### Search over biaxial strain in the (0001) plane for a target density in Nb4PC2S (P-6m2)

We search for the biaxial strain in the (0001) plane at which the density of Nb4PC2S (P-6m2) reaches 7.095 g/cm³ within 0.020 g/cm³, using PBE calculations in the unnamed plane-wave code. The available settings are limited to -2.4, -1.2, 0, +1.2 and +2.4 %.

At 0 %, the first calculation yields 6.928 g/cm³. So far the result is too low. From physics, stretching a crystal usually lowers its density. This points to −2.4 %, and the run gives 7.099 g/cm³. This satisfies the tolerance, and the search concludes.